# Search among crystals with the fluorite structure for a given maximum zone-centre phonon frequency without LO shift

Problem: which of 12 crystals with the fluorite structure has a maximum zone-centre phonon frequency without LO shift of 397.3 cm⁻¹, within 30.0 cm⁻¹? The maximum zone-centre phonon frequency without LO shift is calculated with r2SCAN in the unnamed code, one candidate at a time.

Previous calculations provide the volume per atom of all candidates. They are collected in the following table.

| candidate | volume per atom (Å³) |
|---|---|
| HfO2 | 10.8 |
| PtPb2 | 25.7 |
| NiCu2 | 13.2 |
| AcH2 | 17.3 |
| BaF2 | 19.8 |
| HgF2 | 14.2 |
| MgF2 | 9.9 |
| ZrO2 | 11.0 |
| LiGa2 | 17.1 |
| TiSi2 | 17.3 |
| YH2 | 11.7 |
| CoGe2 | 14.6 |

The choice is guided by earlier results for crystals with the fluorite structure: in these, a larger volume per atom mostly comes with a lower maximum zone-centre phonon frequency without LO shift.

TiSi2 is calculated first and gives 313.9 cm⁻¹. Too low, so a smaller volume per atom is chosen: LiGa2, at 17.1 Å³. Result: 425.9 cm⁻¹. The result is within the tolerance, so this is the crystal that was looked for.